# Among crystals that contain niobium, one crystal with the wanted linear thermal expansion coefficient at 300 K

Here, 11 crystals that contain niobium are candidates for a linear thermal expansion coefficient at 300 K of 8.13 ×10⁻⁶/K, with a tolerance of 0.07 ×10⁻⁶/K. Their linear thermal expansion coefficients at 300 K are calculated singly with PET-OMAD-S, run in UPET, until one fits. For each candidate, the bulk modulus is already known from previous calculations:

```
candidate          bulk modulus (GPa)
NbAlIr2 (P4/mmm)               240.17
TaNb (CsCl type)               159.65
Ti3NbC4 (Pm-3m)                250.43
NbAs (I4_1md)                  155.24
TiNbRu2 (Heusler)              224.66
Ta2NbN3 (P-6m2)                309.03
NbW (CsCl type)                216.45
Ta3Nb (P4/mmm)                 168.21
TaNbMo2 (P4/mmm)               208.31
Nb3Rh (Pm-3n)                  182.85
TaNbC2 (P4/mmm)                289.59
```

Earlier results for crystals that contain niobium show that those with a higher bulk modulus mostly have a smaller linear thermal expansion coefficient at 300 K, and this guides the choice among the candidates.

Calculated first, Nb3Rh has a linear thermal expansion coefficient at 300 K of 7.41 ×10⁻⁶/K. Too low, then. Moving to a lower bulk modulus leads to TaNb (159.65 GPa), for which the calculation returns 8.47 ×10⁻⁶/K. The target should lie near a bulk modulus of 167.09 GPa, by a straight line through the last two results. Ta3Nb has 168.21 GPa, the nearest value left. The calculation gives 7.99 ×10⁻⁶/K. No crystal emerged from this search. According to the results and the rule that steered it, the crystal in question ought to have a bulk modulus of between 159.65 GPa and 168.21 GPa, but none of the candidates still untried lies there. The nearest value, 7.99 ×10⁻⁶/K, belonged to Ta3Nb.